I looked for a crystal among 12 crystals of three elements with a formation energy of −2.96 eV/atom within 0.10 eV/atom, calculating one candidate at a time with SevenNet-0 in SevenNet 0.13.0. For each candidate, the mean nearest-neighbour distance is known from previous calculations:

```
candidate          mean nearest-neighbour distance (Å)
Al4Ni3Ru (P4/mmm)                                 2.53
ZrGe3O8 (Immm)                                    1.93
BaSbO3 (R-3)                                      2.23
YAlN2 (P4/mmm)                                    2.30
AlWB3 (Cm)                                        2.02
ZrTaSi4 (Pmma)                                    2.56
Rb2ClF (P4/mbm)                                   2.92
Ga3SbS4 (I4/mmm)                                  2.76
Ti3SiO8 (C2/m)                                    1.87
TiSiO4 (P2_1)                                     1.71
VMnNi6 (Pmm2)                                     2.49
Zr3HfN4 (Pm-3m)                                   2.30
```

Earlier results for crystals of three elements show that those with a larger mean nearest-neighbour distance mostly have a higher formation energy. I used this to choose the candidates. BaSbO3 comes first. The calculation gives −2.07 eV/atom. That is too high, so the next candidate has a smaller mean nearest-neighbour distance: ZrGe3O8, at 1.93 Å. It gives −2.00 eV/atom. Against the rule of thumb, ZrGe3O8 moved the value away from the target. The mean nearest-neighbour distance evidently does not decide alone. I continued from there. Since the value is too high, the next choice is TiSiO4, whose mean nearest-neighbour distance is smaller at 1.71 Å. The result is −2.93 eV/atom. So this crystal is the one that was wanted, and no further candidates need to be checked.